# Screening crystals that contain arsenic for a target band gap

Target: a band gap of 0.79 eV, within 0.09 eV, among 9 crystals that contain arsenic. Candidates are calculated one at a time with HSE06@PBE in GPAW 26.7.0. Before these calculations, all structures had been relaxed with PBEsol. Candidates, with mean atomic mass as already known:

```
candidate     structure  mean atomic mass (u)
AlGa7SbAs5P2         Pm                 67.09
SrZnCdAs2          P3m1                 83.05
Al2GaIn5As8          Pm                 81.07
GaB2As3          Cmc2_1                 52.68
Al3AsP2            Imm2                 36.30
B6As               R-3m                 19.97
Li4Mg3ZnAs4       P-43m                 38.81
Rb2AgAsO4        P2_1/m                 52.22
Zn2AsI              R3m                 83.15
```

Guide for the choice: in earlier results on crystals that contain arsenic, those with a higher mean atomic mass mostly had a smaller band gap.

Candidate 1, B6As: band gap 3.42 eV. A candidate with a higher mean atomic mass should bring the value down. The next one is Al2GaIn5As8, whose mean atomic mass is 81.07 u, and it gives 0.85 eV. This crystal is the one sought. Search complete.